In this part I wanted to find out at which biaxial strain in the (001) plane the band gap of Al4SbAs2P (I-4) reaches 1.033 eV, within 0.009 eV. To answer this I ran calculations with revPBE+D3(BJ) in PySCF. The crystal structures used here had already been relaxed with PBEsol. Only 0, +0.8, +1.6 and +2.4 % could be used as settings in my runs.

At 0 %, where I began, the value came out as 1.203 eV. Since I had started at one end of the range and the result was too high, I could only move in one direction. I chose +0.8 % next, and it gave 1.196 eV.

That step was in the right direction, though not large enough, so I kept going to +1.6 %. There I got 1.111 eV. The straight line through the two most recent points meets the target at about +2.33 %, so I chose +2.4 % as the nearest possible setting. This gave 1.029 eV. That is close enough to the target of 1.033 eV, and the search ended after four runs.